The question is which of 16 oxygen vacancies in crystals that contain oxygen has a defect formation energy of 6.05 eV, to within 0.20 eV. The defect formation energy is calculated for one candidate at a time with PBE in VASP 6.6.1.

The table below gives the maximum shift of a host atom of every candidate, taken from earlier calculations.

\begin{tabular}{lrrr}
\hline
candidate & crystal structure & defect & max. shift of a host atom (Å) \\
\hline
Ba2ZrHfO6 & P4/mmm & O vacancy (next to 1 Hf and 1 Zr), cell of 29 atoms & 0.031 \\
BaZrO3 & I4/mcm & O vacancy (site 1 of 2), cell of 29 atoms & 0.041 \\
Cs3ScV2O8 & P-3m1 & O vacancy (4-fold site), cell of 27 atoms & 0.621 \\
Zn2Ga3InO8 & R-3m & O vacancy (next to 3 Ga and 1 Zn), cell of 27 atoms & 0.120 \\
Y2SiGeO7 & Cm & O vacancy (site 5 of 5), cell of 32 atoms & 0.182 \\
MgZnH4O4 & – & O vacancy (2-fold site), sheet, cell of 19 atoms & 1.020 \\
ZrHfSi2O8 & I-4m2 & O vacancy (site 2 of 2), cell of 35 atoms & 0.217 \\
MgAlInO4 & R3m & O vacancy (next to 1 Al and 3 Mg), cell of 27 atoms & 0.071 \\
Al2GaInO6 & Cm & O vacancy (site 3 of 6), cell of 29 atoms & 0.845 \\
GeO2 & P4\_32\_12 & O vacancy, cell of 23 atoms & 0.386 \\
BaYCu2O5 & P4/mmm & O vacancy (site 2 of 2), cell of 35 atoms & 0.187 \\
AlInCdO4 & R3m & O vacancy (site 2 of 4), cell of 27 atoms & 0.261 \\
SrCaAl2O6 & P4/mmm & O vacancy (site 2 of 2), cell of 29 atoms & 0.209 \\
Zr3HfO8 & Immm & O vacancy (site 3 of 3), cell of 23 atoms & 0.048 \\
TaAsO5 & P4/nmm & O vacancy (next to 2 Ta), cell of 27 atoms & 0.200 \\
ZrHf2TiO8 & I-42m & O vacancy (4-fold site), cell of 23 atoms & 0.185 \\
\hline
\end{tabular}

Earlier results for oxygen vacancies in crystals that contain oxygen show that those with a larger maximum shift of a host atom mostly have a lower defect formation energy, which guides the choice here.

Starting with the O vacancy in AlInCdO4: 3.97 eV. Too low. Moving to a smaller maximum shift of a host atom, we try the O vacancy in Ba2ZrHfO6 (0.031 Å), which gives 6.55 eV. On a straight line through the last two results, the target would lie at a maximum shift of a host atom of roughly 0.076 Å. Among the remaining candidates the O vacancy in MgAlInO4 comes closest, with 0.071 Å. It gives 6.21 eV. This is the crystal we were looking for, so the search stops here.